The aim is to determine the pressure at which the elastic constant C44 of Mg2Ge (antifluorite) reaches 50.6 GPa to within 0.4 GPa. The question is addressed through calculations with PBEsol in VASP. Runs were possible at 0, 1.5, 3 and 4.5 GPa only, and the discussion below is confined to these settings.

Beginning at 0 GPa, the first run returns 42.3 GPa. An extreme setting was chosen for the first run, and the result falls short of the target. Consequently the search is confined to one side of the range. The next run, at 1.5 GPa, returns 45.2 GPa. Drawing a straight line through the two most recent results, the target would be met at approximately 4.3 GPa. The calculation is therefore made at 4.5 GPa, the nearest available setting, and gives 50.4 GPa. The result agrees with the target of 50.6 GPa to within the tolerance, so no further runs are required.